Exercise: which of 11 films with (001) faces that contain aluminium has a surface energy of 0.51 J/m², within 0.03 J/m²? The surface energy is calculated one candidate at a time with SevenNet-0 in SevenNet 0.13.0. The mean nearest-neighbour distance of each candidate is known from earlier calculations and is listed below.

| candidate | crystal structure | film | mean nearest-neighbour distance (Å) |
|---|---|---|---|
| AlGaCu2O4(001) | Pnnm | 7.3 Å | 1.86 |
| Nb4AlTe8(001) | F-43m | 11.2 Å | 2.71 |
| TaAlO4(001) | C2/m | 6.2 Å | 1.88 |
| Ti2AlO5(001) | Cmcm | 14.5 Å | 1.87 |
| Al9Rh2(001) | P2_1/c | 4.3 Å | 2.43 |
| Zn2Al3(001) | C2/m | 11.9 Å | 2.76 |
| Al4GeO8(001) | C2/m | 7.6 Å | 1.80 |
| AlPt(001) | P2_13 | 9.7 Å | 2.55 |
| Al12Mo(001) | Im-3 | 3.8 Å | 2.71 |
| LiAlO2(001) | P4_12_12 | 6.3 Å | 1.75 |
| Al2Si2O7(001) | C2/c | 13.2 Å | 1.65 |

The choice is guided by a trend seen in earlier results for films with (001) faces that contain aluminium: a larger mean nearest-neighbour distance mostly comes with a lower surface energy.

Start with Ti2AlO5(001). The result is 0.86 J/m².

This result is too high. A crystal with a larger mean nearest-neighbour distance is tried next. That is Al9Rh2(001), with a mean nearest-neighbour distance of 2.43 Å. It gives 1.29 J/m².

Al9Rh2(001) does not follow the expected trend, and its result lies further from the target. Factors other than the mean nearest-neighbour distance play a part. We continue. We are above the target and move to Zn2Al3(001), whose mean nearest-neighbour distance of 2.76 Å is larger. This gives 0.51 J/m².

This is the required crystal. The search took three runs.